Calculations with PBE in VASP 6.6.1 are carried out at several values of the pressure until the density of NaCl (rock salt) lies within 0.02 g/cm³ of 2.27 g/cm³. Only the settings 0, 2, 4, 6 and 8 GPa may be used for the runs.

At 0 GPa, the starting point, the result is 2.11 g/cm³.
Given that pressure raises the density, a value that is too low points towards 2 GPa. The run at that setting gives 2.27 g/cm³.
This falls within the tolerance of the target, so the search ends.